Targeting a given minimum optical phonon frequency within crystals of two elements

The search covers 14 crystals of two elements, with the aim of finding a minimum optical phonon frequency of 1071.68 cm⁻¹ (tolerance 9.00 cm⁻¹). Candidates were calculated one after another with PBEsol in VASP 6.6.1.

The mean atomic mass of each candidate, known beforehand, is listed below.

| candidate | structure | mean atomic mass (u) |
|---|---|---|
| RhSn | NiAs type | 110.8 |
| RhB | NiAs type | 56.9 |
| Mg3Mn | Cu3Au type | 32.0 |
| NaCu2 | cubic Laves | 50.0 |
| LiHg3 | Cu3Au type | 152.2 |
| AlAg | I4_1/amd | 67.4 |
| ZrH2 | I4/mmm | 31.1 |
| CuHg3 | Cu3Au type | 166.3 |
| AlAu5 | P-62m | 168.6 |
| SiSe2 | P4_12_12 | 62.0 |
| Cu2Si | P-62m | 51.7 |
| PtTe2 | CdI2 type | 150.1 |
| Rh2P | antifluorite | 78.9 |
| TiAl3 | P4/mmm | 32.2 |

The choice of candidates relied on earlier results for crystals of two elements, in which the minimum optical phonon frequency is mostly lower where the mean atomic mass is higher.

First, NaCu2 was calculated. The result is 121.95 cm⁻¹.

The result is too low. The next candidate, ZrH2, has a lower mean atomic mass (31.1 u) and gives 1069.73 cm⁻¹.

With this result within the tolerance, the search is complete. It required two runs.